Here I looked for the pressure that gives K4NaCl5 (I4/m) a band gap of 5.9 eV, allowing a deviation of 0.1 eV. All runs used PBE in VASP. One thing to be aware of is that the setting cannot be varied freely. Runs are possible at 0, 2, 4 and 8 GPa and at no other values.

I started at 0 GPa, which gives 5.0 eV. Starting at an extreme setting has a useful consequence here: the value was too low, so every remaining candidate lies on the same side. The next run used 4 GPa and returned 5.5 eV. Drawing a straight line through the last two results puts the target at roughly 7.2 GPa. The closest setting I could use is 8 GPa, and it gives 5.9 eV. That is close enough to 5.9 eV, so no further runs were needed.